## Search among sheets that contain tantalum for a set work function

There are 10 sheets that contain tantalum. We need one with a work function of 5.80 eV within 0.03 eV. Each candidate is run separately with PBE+D3(BJ) in VASP. Earlier runs already give the mean nearest-neighbour distance for all candidates. See the table.

\begin{tabular}{lrr}
\hline
candidate & form & mean nearest-neighbour distance (Å) \\
\hline
TaSe2 & turned 180°, Se over a hollow & 2.60 \\
Ta2NiSe5 & 2 layers & 2.47 \\
TaSnTe4 & 2 layers & 2.81 \\
TaWMoS6 & 2 layers & 2.41 \\
HfTaPtSe6 & single layer & 2.55 \\
Ta2ReMoS8 & 2 layers & 2.41 \\
TaTe2 & 5 layers & 2.79 \\
Ta2NiS5 & single layer & 2.34 \\
Ta2PdSe6 & single layer & 2.53 \\
LiTa2S4 & single layer & 2.47 \\
\hline
\end{tabular}

The choice follows a trend seen in earlier results. For sheets that contain tantalum, those with a larger mean nearest-neighbour distance mostly have a smaller work function.

The first run is on LiTa2S4. It gives 5.75 eV. Too low, so we look for a smaller mean nearest-neighbour distance. TaWMoS6 has 2.41 Å. It gives 5.78 eV. The target was 5.80 eV. This crystal meets it, so the search stops.